## Which share of Te replaced by Se brings CdTe (wurtzite) to the wanted mean nearest-neighbour distance

I searched for the share of Te replaced by Se at which the mean nearest-neighbour distance of CdTe (wurtzite) is 2.69 Å, give or take 0.01 Å, using PET-OMat-S in UPET. Runs are possible at 0, 25, 50, 75 and 100 % and at no setting in between.

Starting at 25 %, the calculation gave 2.76 Å.

Since the value was too high and a single run gives no direction, I tried 50 % next and got 2.74 Å.

Still short of the target after a step the right way, I tried 75 %, which gave 2.71 Å.

Drawing a straight line through the last two results puts the target near 92 %, so I went to the closest setting, 100 %, and got 2.69 Å.

With that, the target of 2.69 Å is met within the tolerance, and the search is done.